Question: at which shear strain between [1-100] and [11-20] does the mean nearest-neighbour distance of La3Al2FeO9 (P-3m1) reach 2.041 Å, within 0.001 Å? I answer it with CHGNet 0.3.0 calculations in the chgnet package. Runs are possible at 0, +1.8, +3.6 and +5.4 % only, so I have to work with those points.

At 0 % the first run gives 2.065 Å. The first run already sat at an end of the available settings and gave a value that is too high. Only one direction is left to try. I took +1.8 %, which gives 2.044 Å.

Closer, but not there yet. I go on to +3.6 %, which gives 2.041 Å. The result matches the target of 2.041 Å closely enough, so I end the search.